For TiMoSiC (R3m), we look for the pressure that gives a lattice parameter a of 3.021 Å within 0.002 Å. The lattice parameter a is calculated with PET-OMat-S, using UPET 0.3.1. The available settings are 0, 1.5, 3 and 6 GPa. Values between them cannot be run.

The first run, at 0 GPa, gives 3.031 Å.
The next run uses 1.5 GPa and gives 3.021 Å. This choice follows from two facts: the value so far is too high, and pressure usually shortens the lattice parameters.
The result meets the target of 3.021 Å within the tolerance. The search stops here.